This search asks at which strain along [010] under uniaxial stress the transverse strain of CsGaS2 (C2/c) reaches 0.14 %, within 0.03 %. PBE+D4 calculations in CP2K answer it. A run is possible at -1, -0.5, +0.5 and +1 %, and at no setting in between or beyond.

Starting at +1 %, the calculation gives −0.28 %. Because the value is too low and a crystal that is stretched in one direction usually shrinks across it, the search chooses +0.5 % next. That run returns −0.15 %.

The last two runs, joined by a straight line, point to about −0.62 %. The closest available setting, −0.5 %, gives 0.12 %. This lies within the tolerance, so the search stops.